### The lattice parameter c of Si3Ge4Sn3 (Cm) as a function of share of Si replaced by C

We want to find the share of Si replaced by C at which Si3Ge4Sn3 (Cm) has a lattice parameter c of 9.561 Å, to within 0.050 Å. The calculations use PBEsol in SIESTA 5.4.2. Keep in mind that the runs are limited to 0, 33.3, 66.7 and 100 %.

At 100 %, the first result is 9.244 Å. We started at the edge of the range and landed too low. From here the search can only go one way, so we try 66.7 %. This gives 9.584 Å. That is within the tolerance, so the search ends here after two runs. If we interpolate between the runs, the value hits 9.561 Å exactly at roughly 69.0 %.